The aim is to find the share of Se replaced by S at which the ionisation energy of ZrHfSnSe6 (single layer) reaches 6.226 eV, within 0.040 eV. This is determined by calculations with PBEsol in VASP. Runs are restricted to the settings 0, 16.7, 83.3 and 100 %.

Starting at 16.7 %, the calculation gives 5.810 eV.

The value lies below the target. To establish the direction, a second run is made at 83.3 %, with the result 6.212 eV.

With 6.212 eV at 83.3 %, the target is met after two runs.